### Effective electron mass across crystals that contain magnesium

Which of 11 crystals that contain magnesium has an effective electron mass of 0.39 mₑ, within 0.04 mₑ? Candidates are calculated one at a time with PBEsol in VASP.

Previous calculations give these band gaps for the candidates.

```json
[
  {"candidate": "La2MgSiO6", "structure": "R-3", "band gap (eV)": 4.020},
  {"candidate": "Mg3CdH6F2", "structure": "Amm2", "band gap (eV)": 2.584},
  {"candidate": "Mg2ZnCdO4", "structure": "C2", "band gap (eV)": 1.835},
  {"candidate": "MgGe2O5", "structure": "P-1", "band gap (eV)": 2.626},
  {"candidate": "Mg2Cd4HgSe7", "structure": "R3m", "band gap (eV)": 0.309},
  {"candidate": "Mg3CdH5F3", "structure": "Amm2", "band gap (eV)": 2.582},
  {"candidate": "MgZnCd2S4", "structure": "P222_1", "band gap (eV)": 1.733},
  {"candidate": "MgScTe2I", "structure": "I-4m2", "band gap (eV)": 0.816},
  {"candidate": "Mg2Hg3Te5", "structure": "Imm2", "band gap (eV)": 0.332},
  {"candidate": "Mg2ZnCdS2O2", "structure": "Pm", "band gap (eV)": 1.233},
  {"candidate": "Mg3CdH2F6", "structure": "C2/m", "band gap (eV)": 4.852}
]
```

Earlier results for crystals that contain magnesium show that those with a larger band gap mostly have a larger effective electron mass. This guides the choice among the candidates.

First candidate: La2MgSiO6, with an effective electron mass of 0.96 mₑ. Above target, so the next pick is MgZnCd2S4, whose band gap, 1.733 eV, is smaller. Result: 0.17 mₑ. The linear estimate from the last two results is a band gap of about 2.370 eV. Of the crystals left, Mg3CdH5F3, at 2.582 eV, is nearest, and it gives 0.48 mₑ. With the value too high, Mg2ZnCdO4 comes next for its smaller band gap of 1.835 eV, and it gives 0.24 mₑ. Ending the search at this point. The runs made so far, read together with the search rule, place the band gap of the wanted crystal between 1.835 eV and 2.582 eV. No candidate left untried has a band gap in that interval. The nearest we came was Mg3CdH5F3's value of 0.48 mₑ.